This search looks for a crystal with a band gap of 3.25 eV, within 0.20 eV, among 12 crystals that contain tungsten. Each candidate is calculated separately with HSE06@PBE as implemented in GPAW 26.7.0. Before these calculations, all structures were relaxed with PBE. The mean atomic mass of each candidate is already known and is listed below.

| candidate | structure | mean atomic mass (u) |
|---|---|---|
| Cs2ZrWCl6 | P-3m1 | 75 |
| WO3 | P2_1/c | 58 |
| Ca2WMoO8 | C2 | 41 |
| Ga3In3WO12 | R3 | 49 |
| WSiO4 | P-42_1m | 46 |
| WP2O8 | Pnnm | 34 |
| HfAg2WS6 | R3 | 77 |
| WS3 | P4/ncc | 70 |
| Mg2WMoO8 | C2 | 38 |
| ZrWO5 | I4mm | 51 |
| Sr2MgWO6 | Fm-3m | 48 |
| MgZnW2O8 | P2 | 49 |

Among crystals that contain tungsten, a higher mean atomic mass has in earlier results mostly gone with a smaller band gap, and the choice is made accordingly.

The first calculation, for WS3, gives 1.33 eV. With the value too low, the next choice is ZrWO5, whose mean atomic mass of 51 u is lower. The calculation gives 3.17 eV. The result agrees with the target of 3.25 eV within the tolerance, and this crystal is therefore the one that was sought.